Problem: which of 11 point defects in crystals that contain silicon has a maximum gap near the Fermi level of 4.1 eV, within 0.2 eV? I calculate the maximum gap near the Fermi level with LDA in VASP, one candidate at a time. From earlier calculations, the candidates have the following distances to the site's neighbours.

| candidate | crystal structure | defect | mean distance to neighbours (Å) |
|---|---|---|---|
| SnSiO4 | Pc | Sb-doped, cell of 24 atoms | 1.9156 |
| SiGeO4 | P-42_1m | Al-doped, cell of 24 atoms | 1.8690 |
| HfSiC2 | R3m | P-doped, cell of 28 atoms | 2.3550 |
| NiSi3P4 | I-42m | Al-doped, cell of 32 atoms | 2.3324 |
| TiSiN2O | P2_1 | 25% Sc | 2.0248 |
| Zr2SiGeO8 | I-4 | Hf-doped, cell of 24 atoms | 2.1691 |
| TiSi2O6 | C222 | 16.7% F | 1.7486 |
| SiGe | P3m1 | Sb-doped, cell of 24 atoms | 2.5928 |
| Li2Si2O5 | Ccc2 | N-doped, cell of 36 atoms | 1.6785 |
| SiO2 | P4_2/mnm | Se-doped, cell of 24 atoms | 1.9533 |
| SiGeSn2O8 | C2/m | Sb-doped, cell of 36 atoms | 2.0206 |

I choose using a trend from earlier results for point defects in crystals that contain silicon: where the distance to the site's neighbours is larger, the maximum gap near the Fermi level is mostly smaller. My first choice is P-doped HfSiC2, which gives 1.0 eV. Too low. I move to a smaller distance to the site's neighbours and choose TiSi2O6 with 16.7% F (1.7486 Å), which gives 2.9 eV. Since that falls short, I pick N-doped Li2Si2O5, with the smaller distance to the site's neighbours of 1.6785 Å. Its result is 4.1 eV. That matches the target of 4.1 eV within the tolerance, so I stop here.